### Which strain along [0001] under uniaxial stress gives the wanted minimum direct gap for Al3GaS6 (R3)

The minimum direct gap of Al3GaS6 (R3) should come to 1.917 eV, within 0.009 eV. I searched for the strain along [0001] under uniaxial stress that does this, using WC in SIESTA. Keep in mind that the settings are limited to 0, +0.75, +1.5 and +2.25 %.

The starting point was 0 %, which gave 2.103 eV.

The value from the first run was too high, and that run already used an extreme setting. So the search can only go one way. +1.5 % comes next and gives 1.981 eV.

A linear estimate from the last two runs puts the target near +2.29 %. I used +2.25 %, the closest setting available. The result was 1.921 eV.

This lies within the tolerance of the target. The search took three runs.